Which of 11 crystals that contain aluminium has a minimum direct gap of 1.03 eV, to within 0.10 eV? We calculate the minimum direct gap with RPBE in PySCF, one candidate at a time. The crystal structures used here had been relaxed beforehand with PBE.

Each candidate's mean atomic mass is already available. The table below collects these values.

\begin{tabular}{lrr}
\hline
candidate & structure & mean atomic mass (u) \\
\hline
AlIn3N4 & P3m1 & 53 \\
AlInSbP & Pmm2 & 74 \\
Al2GaN3 & Cmc2\_1 & 28 \\
Al2InN3 & Cmc2\_1 & 35 \\
LaYAl2O6 & R32 & 38 \\
LuYAl2O6 & P4/mmm & 41 \\
ScAl3Ga2N6 & P3m1 & 29 \\
YAlInN3 & P3m1 & 45 \\
Al4GaInSb6 & P3m1 & 85 \\
YScAlN3 & P3m1 & 34 \\
AlSb & zinc blende & 74 \\
\hline
\end{tabular}

For crystals that contain aluminium, earlier results suggest that mean atomic mass and minimum direct gap mostly move in opposite directions. A candidate with a higher mean atomic mass is therefore likely to have a smaller minimum direct gap, and we choose accordingly.

First we calculate Al2GaN3 and find 3.33 eV. The result is above the target. We therefore try AlIn3N4, with a higher mean atomic mass of 53 u, and obtain 0.28 eV. By a straight-line estimate, we want a mean atomic mass of about 47 u. The remaining candidate closest to this is YAlInN3, at 45 u, and it gives 1.87 eV. With three runs completed, the search has found nothing, and it is worth seeing why it stops. The rule guiding the search, applied to the results so far, calls for a mean atomic mass between 45 u and 53 u when aiming at 1.03 eV. No untried candidate falls between those values. The closest we came was 0.28 eV, for AlIn3N4.